For TiSiO4 (Pnc2), the biaxial strain in the (001) plane that gives a mean nearest-neighbour distance of 1.774 Å, within 0.001 Å, is sought with SevenNet-l3i5 calculations in SevenNet 0.13.0. Only the settings -3, -2, -1 and 0 % are available for runs.

A first calculation at 0 % yields 1.793 Å. So far the result is too high, and stretching a crystal usually moves its atoms apart. The search therefore moves to -1 %: 1.783 Å. On a straight line through the last two points, the target lies at about -1.9 %. A run at the nearest setting, -2 %, gives 1.774 Å. That is close enough to 1.774 Å, within tolerance, so no further run is made.

Run log, in the order the calculations were made:

| strain (%) | mean nearest-neighbour distance (Å) |
|---|---|
| 0 | 1.793 |
| -1 | 1.783 |
| -2 | 1.774 |